**Target density for TiSi (Cmmm) and the pressure that gets there**

This search looks for the pressure giving TiSi (Cmmm) a density of 4.649 g/cm³, with a tolerance of 0.010 g/cm³. Each run is an LDA calculation in CP2K 2026.2. Worth bearing in mind that runs are limited to 0, 2.5, 5 and 7.5 GPa.

We begin at 5 GPa, which gives 4.724 g/cm³. 2.5 GPa was chosen next because pressure raises the density and the last value was too high. It comes out at 4.652 g/cm³. That is near enough to 4.649 g/cm³. Search finished after two runs.